## Crystals that contain arsenic: search for a given maximum zone-centre phonon frequency without LO shift

The question was which of 12 crystals that contain arsenic has a maximum zone-centre phonon frequency without LO shift of 195.2 cm⁻¹, within 8.0 cm⁻¹. We calculated the maximum zone-centre phonon frequency without LO shift for one candidate at a time with r2SCAN in the unnamed code. Values of bulk modulus for all candidates were available from earlier calculations:

```json
[
  {"candidate": "In5AsP4 (I-4)", "bulk modulus (GPa)": 66},
  {"candidate": "FeAs2 (Pnnm)", "bulk modulus (GPa)": 150},
  {"candidate": "AlTlAsP (Pmm2)", "bulk modulus (GPa)": 66},
  {"candidate": "ZnCdAs4 (F222)", "bulk modulus (GPa)": 49},
  {"candidate": "CdPbAs2 (I-42d)", "bulk modulus (GPa)": 49},
  {"candidate": "ScAs (rock salt)", "bulk modulus (GPa)": 92},
  {"candidate": "In2AsP (Pm)", "bulk modulus (GPa)": 63},
  {"candidate": "RbGe2AsBr2 (P-6m2)", "bulk modulus (GPa)": 34},
  {"candidate": "In2CuAsSe2 (I-4m2)", "bulk modulus (GPa)": 60},
  {"candidate": "Al5InAs6 (Pmm2)", "bulk modulus (GPa)": 73},
  {"candidate": "In4SbAsP2 (Cm)", "bulk modulus (GPa)": 57},
  {"candidate": "Ti2AsC (R-3m)", "bulk modulus (GPa)": 177}
]
```

For crystals that contain arsenic, earlier results indicated that the maximum zone-centre phonon frequency without LO shift is mostly higher where the bulk modulus is higher. The choice was guided by this. We started with FeAs2, which gave 338.1 cm⁻¹. This was too high, so a crystal with a lower bulk modulus came next: ScAs, whose bulk modulus is 92 GPa. It gave 234.4 cm⁻¹. The last two results, on a straight line, pointed to a bulk modulus of about 70 GPa. Among those left, Al5InAs6 (73 GPa) was nearest. Its result was 383.5 cm⁻¹. Against the rule of thumb, Al5InAs6 took the result further from the target. The bulk modulus alone did not decide it, and we continued. Since the result was too high, we chose ZnCdAs4, with a lower bulk modulus (49 GPa). Its result was 260.9 cm⁻¹. Joining the last two results by a straight line gave a bulk modulus of about 36 GPa. We took RbGe2AsBr2, the nearest remaining candidate at 34 GPa, and got 200.4 cm⁻¹. The result was within the tolerance, and the search ended with this crystal.